## Tuning the static permittivity of LaAlO3 (R-3c) through the strain along [0001] under uniaxial stress

Calculations with PBEsol in VASP are used to find the strain along [0001] under uniaxial stress at which the static permittivity of LaAlO3 (R-3c) comes to 31.35, within 0.50. The available runs cover 0, +1, +2 and +3 % and nothing in between.

We start at +2 % and obtain 30.24. That is too low, and a single run does not show which way to go, so a second run follows at +3 %. It gives 32.88. None of the settings works. The target of 31.35 lies between the values from +2 % and +3 %, adjacent settings that both fall outside the tolerance. Of these, +2 % is closer, with 30.24. Interpolating linearly, the target corresponds to about +2.4 %.